Biaxial strain in the (001) plane as a control on the volume per atom of WSi2 (I4/mmm)

We ask at which biaxial strain in the (001) plane the volume per atom of WSi2 (I4/mmm) reaches 13.57 Å³, within 0.03 Å³, and answer this with calculations using PBEsol in Quantum ESPRESSO. We restrict the runs to 0, +1, +2 and +3 %, and no intermediate settings are computed.

The first run, at 0 %, gives 13.35 Å³. The current result is too low, and stretching a crystal usually gives it more volume. The next run therefore uses +2 % and yields 13.80 Å³. A linear estimate places the target at about +1.0 %. Taking the nearest available setting, +1 %, we obtain 13.57 Å³. This is within the tolerance of the target value, so the search ends.